Question: which of 11 crystals that contain zinc has a formation energy of -0.717 eV/atom, within 0.080 eV/atom? The formation energy is calculated with SevenNet-0 in SevenNet 0.13.0, one candidate at a time.

We start from known values. Earlier calculations give the following mean nearest-neighbour distance for the candidates:

| candidate | mean nearest-neighbour distance (Å) |
|---|---|
| Li4Zn2SiGeO8 (Pm) | 1.818 |
| Mg6ZnCd3O10 (Pm) | 2.165 |
| MgZnCd2O4 (P-4m2) | 2.069 |
| Zn3BeSe4 (P3m1) | 2.397 |
| TaZn2N3 (C2/m) | 2.133 |
| ZnGeO3 (C2/m) | 1.823 |
| Zn7HgTe8 (Pm) | 2.685 |
| ZnSnSbAs (I2_12_12_1) | 2.587 |
| NaZnAs (P4/nmm) | 2.741 |
| ScZnTlC2 (P-4m2) | 2.297 |
| ZnSiO3 (R-3) | 1.829 |

Earlier results for crystals that contain zinc show a trend. Those with a larger mean nearest-neighbour distance mostly have a higher formation energy. This guides the choice. The first candidate is MgZnCd2O4. Its formation energy comes out at -1.526 eV/atom. The value falls short. The choice moves to a larger mean nearest-neighbour distance: Zn3BeSe4, at 2.397 Å. It gives -0.706 eV/atom. The result is within the tolerance. The search ends with this crystal.